## Search for a target band gap among crystals that contain beryllium

Which of 16 crystals that contain beryllium has a band gap of 5.57 eV, within 0.10 eV? The band gap is calculated with HSE06@PBE in GPAW, one candidate at a time. Geometries were taken from a prior relaxation with LDA. The candidates and their known mean atomic masses are:

| candidate | structure | mean atomic mass (u) |
|---|---|---|
| Be2SiSnN4 | Ama2 | 27.61 |
| Be2SiSnN4 | Aem2 | 27.61 |
| Be6Te5Se | Cm | 64.25 |
| CaBe3O8 | R-3 | 16.26 |
| BeSe | zinc blende | 43.99 |
| BeGaAgS3 | P-1 | 47.13 |
| Zn3BeCd4O8 | Pm | 48.92 |
| Zn3BeCd4S8 | Pm | 56.95 |
| MgBe2P2 | P-3m1 | 20.86 |
| Zn3BeCd4Se8 | Pm | 80.41 |
| Zn3BeCd4Te8 | Pm | 104.72 |
| Be2SiSnN4 | I-42m | 27.61 |
| Be6TeSe5 | Cm | 48.04 |
| CaBe2As2 | P-3m1 | 41.59 |
| BeTe | zinc blende | 68.31 |
| MgBe2N2 | P-3m1 | 14.07 |

Earlier data on crystals that contain beryllium show that the band gap is mostly smaller where the mean atomic mass is higher. This holds for crystals that contain beryllium and directs the search.

1. A first calculation for BeGaAgS3 yields 3.12 eV.
2. This is too low, so a crystal with a lower mean atomic mass is next: MgBe2N2, at 14.07 u. It gives 5.56 eV.

This is the crystal sought. The search took two runs.